**The biaxial strain in the (0001) plane required for a set volume per atom in ZnCdSe2 (P6_3mc)**

Exercise: at which biaxial strain in the (0001) plane does the volume per atom of ZnCdSe2 (P6_3mc) reach 24.1 Å³, within 0.1 Å³? We answer this with Stillinger-Weber calculations in LAMMPS. Consider only -3, -1.5, 0, +1.5 and +3 %, since runs at any other setting are not possible here.

At 0 %, the calculation yields 25.1 Å³. The current result is too high. It is known that stretching a crystal usually gives it more volume. The search therefore moves to -1.5 %, which gives 24.6 Å³. Drawing a straight line through the last two results puts the target near -3.0 %. The closest setting available is -3 %. It gives 24.1 Å³. Since this agrees with the target 24.1 Å³ within the tolerance, the search stops here.

The complete sequence of runs is summarized below.

```
strain (%)  volume per atom (Å³)
0                           25.1
-1.5                        24.6
-3                          24.1
```